The pressure at which BaTiO3 (R3m) attains a prescribed density

For BaTiO3 (R3m), the pressure is sought at which the density equals 6.36 g/cm³ within a tolerance of 0.03 g/cm³. The calculations use PBE in VASP. At settings other than 0, 5, 10 and 15 GPa, no runs could be done.

Starting at 0 GPa, one obtains 5.72 g/cm³.

It is known that pressure raises the density. With the current value too low, the search therefore moves to 5 GPa, where the result is 5.99 g/cm³.

A linear estimate from the last two results places the target near 11.9 GPa. The run is made at 10 GPa, the closest available setting, and yields 6.20 g/cm³.

By a linear estimate based on the last two runs, the target lies at about 13.8 GPa. The next run is therefore at 15 GPa, with the result 6.38 g/cm³.

This result is close enough to the target of 6.36 g/cm³, so the search stops here, after four runs in total.